At which biaxial strain in the (0001) plane does TaNbMoP3 (P3m1) have a density of 8.47 g/cm³, within 0.02 g/cm³? The calculations below, done with PET-MAD-S 1.6 in UPET 0.3.1, answer this. The setup allows runs at -1, 0, +1 and +2 % and at no other settings.

The first run, at 0 %, gives 8.35 g/cm³. The value so far is too low. Since stretching a crystal usually lowers its density, the next run was -1 %, which gave 8.46 g/cm³. This meets the target of 8.47 g/cm³ within the tolerance, and the search stops after two runs.